For SnSeS (C2/m), we look for the strain along [010] under uniaxial stress at which the transverse strain equals 0.35 % within a tolerance of 0.03 %. The answer is found by running PBE+D3(BJ) calculations in CP2K 2026.2 at several settings. The settings available for runs are -1, -0.5, +0.5 and +1 %, and each run uses exactly one of them.

The search begins at +0.5 %, where the result is −0.17 %. The result up to here was too low. Given that a crystal that is stretched in one direction usually shrinks across it, the appropriate next setting was −0.5 %, and it gave 0.16 %. From a straight line through the previous two points, the target should lie at about −1.08 %. The run at −1 %, the closest setting available, returns 0.33 %. This meets the target of 0.35 % within the tolerance, and the search stopped after three runs in total.